Goal: among 11 films that contain antimony, one with an electron affinity of 4.164 eV, within 0.040 eV. I run PBE in SIESTA on the candidates one after the other. Geometries: relaxed earlier with PBEsol, then kept fixed for these calculations. The band gap for every candidate is known from previous runs. Here they are:

```
candidate,crystal structure,film,band gap (eV)
AlGa2SbP2(11-20),–,"8 Å, Sb at the surface",0.92
Sb3N5(001),Cmcm,15.6 Å,0.21
GaInSb2(11-20),P3m1,4.5 Å,1.35
BiSb(11-20),R3m,6.7 Å,0.27
AlSb(110),zinc blende,19.6 Å,0.63
GaIn4Sb2P3(11-20),R3m,4.3 Å,1.63
Ga3SbAsP(11-20),P3m1,6.1 Å,0.24
Al3SbAs2(11-20),P3m1,8.3 Å,0.89
AlGa2SbAs2(010),Imm2,8.3 Å,0.82
GaIn2Sb3(11-20),P3m1,6.8 Å,0.15
Al2Ga4SbAsP4(11-20),–,"8 Å, As at the surface",1.00
```

I go by a trend among films that contain antimony: a larger band gap usually comes with a smaller electron affinity.

Candidate 1 is Ga3SbAsP(11-20). Result: 4.649 eV. Too high. I moved to AlSb(110), whose band gap is larger (0.63 eV), and got 4.021 eV. Below target. Next candidate: BiSb(11-20), band gap 0.27 eV, which is smaller. It gives 4.142 eV. That matches 4.164 eV within tolerance, so I have my crystal.